We want the biaxial strain in its plane that brings the band gap of WMo3Se7S (single layer) to 1.584 eV. A deviation of up to 0.020 eV is accepted. The runs use r2SCAN, in GPAW. Only a fixed set of settings is allowed: -2, -1, 0, +1 and +2 %.

The first run is at +2 %. It gives 1.266 eV. The first setting was the outermost one available. Its value was too low. So the remaining choices all lie on one side. We try +1 % next and obtain 1.444 eV. Fit a straight line to the last two points. It meets the target at about +0.2 %. So the next run is at 0 %, the nearest setting, and gives 1.537 eV.

That step went the right way but not far enough. We go further, to −2 %. This gives 1.691 eV. On a straight line through the last two results, the target lies at about −0.6 %. At −1 %, the nearest available setting, we get 1.630 eV. Settings −1 % and 0 % sit next to each other. Their results lie either side of 1.584 eV. Neither falls within the tolerance. The best available is −1 %, at 1.630 eV. Drawing a line between the two results gives about −0.5 %.